To find which of 12 crystals that contain oxygen came to a density of 4.040 g/cm³, within 0.200 g/cm³, candidates were calculated singly in VASP with PBE.

Each candidate's mean atomic mass had been known before the search and is given here.

| candidate | mean atomic mass (u) |
|---|---|
| In3Ag5O4 (Cmmm) | 79.0 |
| AlBiO3 (R3) | 56.8 |
| MgCoO2 (Cm) | 28.8 |
| Hf3WO8 (Amm2) | 70.6 |
| BaSrCaMoO6 (F-43m) | 45.7 |
| MgZn4GeO6 (P3m1) | 37.9 |
| NaAu3O2 (P-3m1) | 107.6 |
| SiGeO4 (P1) | 27.5 |
| HfTiSi2O8 (P2) | 34.2 |
| GaPb3PO7 (P6_3mc) | 69.5 |
| Tl2CdSe2O6 (R-3m) | 70.5 |
| TaFeO4 (I-4m2) | 50.1 |

Earlier results for crystals that contain oxygen showed that those with a higher mean atomic mass mostly had a higher density, and this guided the choice of candidates. The calculation for HfTiSi2O8, the starting candidate, gave 5.281 g/cm³. A candidate with a lower mean atomic mass was needed because the result was too high. SiGeO4, with 27.5 u, gave 2.827 g/cm³. The straight line through the last two points reached the target at a mean atomic mass near 30.8 u. The next candidate was therefore MgCoO2, whose mean atomic mass is 28.8 u. It gave 3.976 g/cm³. The search ended here, since this was the crystal that had been sought.